Searching films with (010) faces for a target surface energy

Goal: among 10 films with (010) faces, one with a surface energy of 2.280 J/m², within 0.060 J/m². The surface energy is calculated per candidate with MACE-MPA-0+D3(BJ) in MACE 0.3.16. Previous calculations provide the mean nearest-neighbour distance of each candidate. The table lists them.

```
candidate,crystal structure,film,mean nearest-neighbour distance (Å)
Ga3In2As5(010),Cm,4.1 Å,2.470
InS(010),Pnnm,5.3 Å,2.740
Cd4Te2SeS(010),Cm,6.6 Å,2.617
Si2N2O(010),Cmc2_1,11.1 Å,1.654
ZrO2(010),P2_1/c,7.8 Å,2.042
NaSc2AgO4(010),C2/m,4.8 Å,2.089
Ta2As3P(010),Cm,8.3 Å,2.525
MgZn2O3(010),Imm2,9.7 Å,1.941
HfTiO4(010),Pc,4.9 Å,1.919
Ge2SnN4(010),P2_1/m,4.8 Å,1.845
```

The search is guided by earlier results for films with (010) faces: where the mean nearest-neighbour distance is larger, the surface energy is mostly lower. First we calculate Cd4Te2SeS(010): the surface energy is 0.382 J/m². The result falls short of the target. We pick a crystal with a smaller mean nearest-neighbour distance, Si2N2O(010) at 1.654 Å, and obtain 2.243 J/m². With this result the target of 2.280 J/m² is met, and the search among the crystals is complete.